Sought is the one among 10 crystals of space group P3m1 that contain silver whose bulk modulus equals 87 GPa within 2 GPa. Each candidate is calculated in turn with EAM using LAMMPS. Listed below is the volume per atom for each candidate, as found in earlier calculations.

```
candidate  volume per atom (Å³)
CuAgPt                   14.372
Cu3AgPt2                 13.451
Co5Ni4Ag                 11.747
TiAlAg                   17.399
Ti2CuAg                  16.537
TiCuAg2                  16.343
Co5CuAg2                 12.922
Fe2NiAg                  13.238
CoCu2Ag                  13.275
Co5CuAg6                 14.373
```

Since earlier results for crystals of space group P3m1 that contain silver show a lower bulk modulus mostly where the volume per atom is larger, the candidates are chosen with this in mind.

1. The first candidate is CoCu2Ag, with a bulk modulus of 130 GPa.
2. For Ti2CuAg, chosen for its larger volume per atom of 16.537 Å³ after a result that was too high, the calculation gives 105 GPa.
3. This is too high, so a crystal with a larger volume per atom comes next: TiAlAg, whose volume per atom is 17.399 Å³. It gives 86 GPa.

Since the result falls within the tolerance of the target, this crystal is the answer and the search ends.